Among crystals of space group P2_1/c, one with the right effective hole mass

Among 12 crystals of space group P2_1/c, we look for one whose effective hole mass is 2.45 mₑ, give or take 0.08 mₑ, using PBE in VASP to calculate one candidate after another.

From earlier calculations, the band gap of each candidate is already known:

```
candidate  band gap (eV)
GePSe3               1.4
Pb2Bi2O5             2.2
SiPSe3               1.3
BaMgTe4              1.0
HfO2                 4.0
NbAlO4               1.7
SnPO3                3.8
Ca2Bi2O5             2.1
ScTaO4               3.7
SnPSe3               1.3
MgBeSe4              1.3
MgSiO3               4.6
```

Earlier results for crystals of space group P2_1/c show that those with a larger band gap mostly have a larger effective hole mass. This guides the choice of the next candidate.

First up is SnPSe3, which gives 0.84 mₑ. The value falls short, which calls for a larger band gap. Next comes Pb2Bi2O5, with 2.2 eV, and it yields 1.19 mₑ. Since the result is too low, the search turns to ScTaO4, whose band gap is larger at 3.7 eV. Its result is 1.39 mₑ. That is too low, so the next candidate should have a larger band gap: HfO2, at 4.0 eV. It gives 2.40 mₑ. After four runs, HfO2 delivers 2.40 mₑ, which meets the target of 2.45 mₑ.